# KZnF3 (cubic perovskite): finding the isotropic strain that gives the wanted minimum direct gap

At what isotropic strain does the minimum direct gap of KZnF3 (cubic perovskite) reach 6.0 eV, within 0.1 eV? We answer this with PBEsol calculations in the unnamed code. Only a fixed set of settings can be run: -3, -2.4, -1.8, -1.2, -0.6 and 0 %.

Our first setting is −1.2 %. It gives 5.8 eV. That is too low. One run does not tell us which way to go, so we try a second setting, 0 %. It gives 5.5 eV. From the last two runs, a linear estimate puts the target at about −2.00 %. We take −1.8 %, the closest available. It gives 6.0 eV. That falls within the tolerance. We are done after three runs.